Goal: among 8 crystals of space group F-43m, one with a transverse speed of sound of 4.238 km/s, within 0.050 km/s. Candidates run one by one with HSE06 in the unnamed code.

Candidates and their known mean atomic mass:

```
candidate   mean atomic mass (u)
NbRuMo2                     96.5
BaSrZrPdO6                  51.9
LiCoIrSi                    71.5
MnCoRhGe                    72.4
TiMnIrGe                    91.9
BaCaAlRuO6                  40.1
HfMnIrGe                   124.6
ZrMnIrGe                   102.8
```

Among crystals of space group F-43m, a higher mean atomic mass has mostly gone with a lower transverse speed of sound in earlier results. The choice follows this.

The first candidate, HfMnIrGe, gives 2.775 km/s.

That is too low, so the next candidate has a lower mean atomic mass: BaCaAlRuO6, with 40.1 u. It gives 4.348 km/s.

By a straight line through the last two points, the target lies near 46.0 u in mean atomic mass. BaSrZrPdO6 (51.9 u) is nearest and gives 3.948 km/s.

The search stops here. Judging by the results so far and the rule that guided the search, the wanted crystal has a mean atomic mass between 40.1 u and 51.9 u. None of the candidates not yet tried is in that range. The closest so far is BaCaAlRuO6, with 4.348 km/s.